For Ta2O5 (Cmmm), the density should reach 7.41 g/cm³, give or take 0.01 g/cm³. The setting varied is the strain along [100] under uniaxial stress, and each run uses SevenNet-0 in SevenNet 0.13.0. Runs are available only at the following settings: 0, +1.5, +3 and +4.5 %.

At +1.5 %, the starting point, the result is 7.36 g/cm³. The value so far is too low. Since stretching a crystal usually lowers its density, the next setting to try is 0 %, and it gives 7.41 g/cm³. That is within the tolerance, so the search ends here.